At which strain along [100] under uniaxial stress does the volume per atom of TaNbC2 (Cm) come to 11.129 Å³, within 0.010 Å³? This is answered by PET-MAD-S 1.6 calculations carried out in UPET. Results can be obtained at -4.5, -3, -1.5 and 0 % and at no intermediate or additional settings.

Starting at 0 %, the result is 11.221 Å³. It is known that stretching a crystal usually gives it more volume. With the current value too high, -1.5 % was therefore chosen next, and 11.162 Å³ was obtained. From a straight line through the last two results, the target is expected at about -2.3 %. The run at -3 %, the nearest possible, gives 11.097 Å³. No setting meets the target. The target of 11.129 Å³ lies between the results for the neighbouring settings -3 % and -1.5 %, but neither result is within the tolerance. The closest is -3 %, with 11.097 Å³. A straight-line interpolation between the two reaches the target at about -2.3 %.